Here we search for the biaxial strain in the (100) plane that gives Si2GeC (I-42d) a mean nearest-neighbour distance of 2.0327 Å, to within 0.0010 Å. The calculations are done with PBEsol, using GPAW 26.7.0. Before we look for an answer, keep in mind that calculations can only be run at a fixed set of settings, namely -1.5, -0.75, 0, +0.75 and +1.5 %.

As a starting point we choose +1.5 %, and the calculation gives 2.0591 Å. The value so far is too high. We know that stretching a crystal usually moves its atoms apart, so the next setting should lie on the side this points to. We try +0.75 %, which gives 2.0533 Å. If we draw a straight line through the last two results, it meets the target at roughly -1.91 %. We take the closest available setting, -1.5 %, and get 2.0326 Å. This meets the target: at -1.5 %, the value is 2.0326 Å, close enough to 2.0327 Å. That took three runs.